## Selection of a crystal by ionisation energy from films with (010) faces

We sought, among 10 films with (010) faces, a crystal with an ionisation energy of 6.09 eV to within 0.10 eV. Candidates were calculated one after another with r2SCAN using VASP 6.6.1.

Values of the band gap from earlier calculations are collected for all candidates in the following table.

| candidate | crystal structure | film | band gap (eV) |
|---|---|---|---|
| Ca2Ge(010) | Pnma | 9.6 Å | 0.32 |
| ZrGeO4(010) | P2_1/c | 9.3 Å | 3.50 |
| CdPbAsP(010) | Cc | 4.3 Å | 1.02 |
| GaIn3Sb2As2(010) | Cm | 11.0 Å | 0.77 |
| KSeCN(010) | Pbcm | 13.4 Å | 4.18 |
| Zn2BeSeS2(010) | Imm2 | 11.1 Å | 3.18 |
| ZrO2(010) | P2_1/c | 7.8 Å | 2.54 |
| ScTaO4(010) | P2/c | 11.3 Å | 4.51 |
| Al3AsPN(010) | Imm2 | 5.5 Å | 0.24 |
| Al4SbAs3(010) | Cm | 8.2 Å | 1.36 |

The choice of candidates was guided by earlier results for films with (010) faces, in which a larger band gap mostly goes with a higher ionisation energy.

The calculation for GaIn3Sb2As2(010), taken first, gives 4.90 eV.

With the value below the target, the search moved to ZrO2(010), a crystal with a larger band gap (2.54 eV), which gives 3.80 eV.

Contrary to the rule of thumb, the result for ZrO2(010) moved away from the target, indicating that the band gap is not the only factor. To raise the result, we selected a crystal with a larger band gap: ScTaO4(010), at 4.51 eV. Its calculation yields 7.29 eV.

Fitting a straight line to the last two points, the target corresponds to a band gap near 3.83 eV. ZrGeO4(010), at 3.50 eV, is the nearest candidate left and yields 7.91 eV.

The outcome for ZrGeO4(010) does not follow the rule of thumb, suggesting that the band gap accounts for only part of the variation. Since the result is too high, Zn2BeSeS2(010), whose band gap is smaller at 3.18 eV, was calculated next, giving 6.05 eV.

With the tolerance met, this crystal is identified as the one sought.